Matching a target density among crystals that contain chlorine

Target: a density of 3.60 g/cm³, within 0.30 g/cm³. Candidates: 13 crystals that contain chlorine. Method: PBEsol in SIESTA, one calculation per candidate.

The table below gives the known mean atomic mass of each candidate.

```
candidate	mean atomic mass (u)
CsNbCl3 (P6_3/mmc)	66.4
Ca2PCl (R-3m)	36.6
Ca2ZnCl2O2 (I4/mmm)	35.5
CsTaCl3 (P6_3/mmc)	84.0
Na6S2ClO8F (Fm-3m)	21.4
Ba2ClF3 (R3m)	61.2
AuCl (wurtzite)	116.2
YClO (P4/nmm)	46.8
LaBi2ClO4 (P4/mmm)	82.0
NaCdCl3 (cubic perovskite)	48.4
CsVCl3 (P6_3/mmc)	58.0
K2Na3Cl5 (I4/mmm)	32.4
AuCl (rock salt)	116.2
```

For crystals that contain chlorine, earlier data suggest the mean atomic mass and the density mostly rise together: a higher mean atomic mass usually means a higher density. This steers the search. The search opens with Ba2ClF3, and the result is 4.29 g/cm³. Above target. Next is NaCdCl3, chosen for its lower mean atomic mass (48.4 u), and it gives 2.95 g/cm³. A linear estimate from the last two results points to a mean atomic mass of about 54.6 u. The closest remaining candidate is CsVCl3 (58.0 u), which gives 3.78 g/cm³. That matches 3.60 g/cm³ closely enough, so this crystal is the one.